From a set of 9 lead-doped crystals, a crystal with a substitution energy of 6.200 eV, within 0.200 eV, is to be found. For this, PBE calculations in VASP 6.6.1 are carried out on one candidate after another.

Earlier calculations provide the change in volume per atom for every candidate. These values are given in the following table.

| candidate | crystal structure | defect | change in volume (%) |
|---|---|---|---|
| HfWN2 | P-6m2 | Pb-doped, cell of 36 atoms | 1.856 |
| CdPd5As | P4/mmm | Pb-doped, cell of 28 atoms | 2.832 |
| Cr2Al | I4/mmm | Pb-doped, cell of 27 atoms | 2.584 |
| YAl2N3 | P-3m1 | Pb-doped, cell of 24 atoms | 5.138 |
| GaNi | CsCl type | Pb-doped, cell of 32 atoms | 3.270 |
| Y2Sc3In2N7 | Imm2 | Pb-doped, cell of 28 atoms | 1.961 |
| Ti2CN | R-3m | Pb-doped, cell of 28 atoms | 4.346 |
| AlInP2 | R3m | Pb-doped, cell of 28 atoms | 1.525 |
| MgAl3B8 | P6/mmm | Pb-doped, cell of 48 atoms | 3.828 |

The choice of the next candidate is guided by earlier results for lead-doped crystals, in which a larger change in volume per atom is mostly accompanied by a higher substitution energy. The first calculation concerns Pb-doped AlInP2. Its substitution energy comes out at 1.628 eV. This is below the target, so a crystal with a larger change in volume per atom is taken next. The choice is Pb-doped MgAl3B8, whose change in volume per atom is 3.828 %, and it gives 4.062 eV. Since the value falls short of the target, the next candidate should have a larger change in volume per atom. The calculation for Pb-doped YAl2N3, whose change in volume per atom is 5.138 %, gives 6.126 eV. The result matches the target of 6.200 eV within the tolerance, so this crystal is the one sought, found after three runs.